## The volume per atom of CrO3 (Ama2) as a function of strain along [001] under uniaxial stress: work so far

Using PBE+D3(BJ) in GPAW 26.7.0, we search for the strain along [001] under uniaxial stress that brings the volume per atom of CrO3 (Ama2) to 14.499 Å³, accepting any result within 0.010 Å³. Only the settings -1.5, -0.75, 0, +0.75 and +1.5 % are available for runs.

A first run at -0.75 % yields 14.527 Å³. Our current value was too high. Physics helps here: stretching a crystal usually gives it more volume. That fixes the side of the next setting, -1.5 %, and the run there gave 14.479 Å³. Settings -1.5 % and -0.75 % sit next to each other and their results enclose the target of 14.499 Å³. Neither is close enough to count. The nearer one is -1.5 %, which gave 14.479 Å³. Drawing a straight line between the two results, the target would be met at roughly -1.19 %.